# A search among crystals that contain phosphorus for a given minimum direct gap: progress report

The question is which of 13 crystals that contain phosphorus has a minimum direct gap of 2.3 eV, within 0.1 eV. We calculate the minimum direct gap with HSE06@PBE in GPAW, one candidate at a time. The crystal structures were relaxed beforehand with PBE, a different method from the one used for these values.

The candidates and their known mean atomic mass are listed in the table.

```
candidate      structure  mean atomic mass (u)
Al3Ga3P5N           Pmm2                 38.25
Ga2In3As2P3         Imm2                 72.67
Al6Sb2As3P          P3m1                 55.10
NaSrP              P-62m                 47.19
Al2InP3             Imm2                 43.62
Cs2Na2PBr           P4mm                 70.45
Mg3P2O8           P2_1/c                 20.22
BaZnPF            P4/nmm                 63.17
BiPO5                 Cc                 45.71
AlP          zinc blende                 28.98
AlIn3B2P6             Cm                 48.24
KZnP            P6_3/mmc                 45.15
Al3AsP2             Imm2                 36.30
```

Among crystals that contain phosphorus, a higher mean atomic mass has mostly gone together with a smaller minimum direct gap in earlier results. That trend helps decide which candidate to try next.

A first run for Mg3P2O8 yields 6.9 eV.

The result is above the target, which points to a crystal with a higher mean atomic mass. Next is BaZnPF (63.17 u), giving 1.2 eV.

From a linear estimate through the last two points, the target corresponds to a mean atomic mass near 54.88 u. The closest candidate left is Al6Sb2As3P, at 55.10 u, which yields 1.0 eV.

Here the rule of thumb fails. Al6Sb2As3P moves away from the target, so more than the mean atomic mass matters. Since the value is too low, we picked Al2InP3, which has a lower mean atomic mass of 43.62 u. The result is 2.4 eV.

With this value inside the tolerance, the search is complete and this crystal is the answer.